We look for the biaxial strain in the (0001) plane at which GaAlN2 (P3m1) has an elastic constant C11 of 403.77 GPa. A deviation of up to 4.00 GPa is accepted. Each run is a PBEsol calculation with Quantum ESPRESSO. The list of possible settings is fixed: -2.4, -1.2, 0, +1.2 and +2.4 %. Runs at other settings are not possible.

Starting point: -1.2 %. This gives 382.17 GPa. We are below the target. With one point the direction is unclear, so the next run is at +1.2 %. It yields 341.27 GPa. The last two runs suggest, by a straight line, a setting of about -2.5 %. The closest we can use is -2.4 %. It gives 402.54 GPa. That is within the tolerance of the target. The search ends here.